For 15 films with (11-20) faces, the surface energy is not yet known. The crystal that reaches 1.8 J/m², within 0.1 J/m², is located by calculating the candidates successively with MACE-MPA-0 in MACE. Previous calculations have established the mean nearest-neighbour distance of all candidates. The values are collected in the table that follows.

| candidate | crystal structure | film | mean nearest-neighbour distance (Å) |
|---|---|---|---|
| TiNbAlC(11-20) | P-6m2 | 6.2 Å | 2.2398 |
| ZrNbN2(11-20) | P-6m2 | 9.2 Å | 2.1629 |
| InBSb2(11-20) | P3m1 | 4.0 Å | 2.3809 |
| Ga2PN(11-20) | P3m1 | 7.1 Å | 2.0155 |
| CdSnTe2(11-20) | R-3m | 8.9 Å | 2.9008 |
| LiO(11-20) | P6_3/mmc | 6.3 Å | 1.7637 |
| CdSnTe3(11-20) | R3m | 6.6 Å | 2.8277 |
| CoIrSi4(11-20) | R-3m | 5.8 Å | 2.3145 |
| NbCrC2(11-20) | P-6m2 | 4.4 Å | 2.0032 |
| LaLuO3(11-20) | P3m1 | 5.6 Å | 2.1753 |
| Cs6IClO2(11-20) | P-6m2 | 12.2 Å | 3.0341 |
| HfMoN2(11-20) | P-6m2 | 4.5 Å | 2.0749 |
| GePb2C(11-20) | R3m | 4.1 Å | 2.3446 |
| MoSiC2(11-20) | P6_3mc | 6.1 Å | 1.8772 |
| Ba2N(11-20) | R-3m | 11.8 Å | 2.5725 |

Among films with (11-20) faces, a larger mean nearest-neighbour distance has generally gone together with a lower surface energy in earlier results, and the search makes use of this.

For TiNbAlC(11-20), the first candidate, the calculation yields 2.3 J/m². The value lies above the target. The search therefore turns to InBSb2(11-20), whose mean nearest-neighbour distance of 2.3809 Å is larger, and obtains 0.2 J/m². A straight line through the last two results places the target at a mean nearest-neighbour distance of about 2.2734 Å. Of the remaining candidates, CoIrSi4(11-20) comes nearest (2.3145 Å), and it gives 1.5 J/m². The search is concluded with a negative result. According to the results so far and the rule applied, the mean nearest-neighbour distance of the sought crystal ought to lie in the interval from 2.2398 Å to 2.3145 Å. Every untried candidate lies outside it. The closest value recorded is 1.5 J/m², for CoIrSi4(11-20).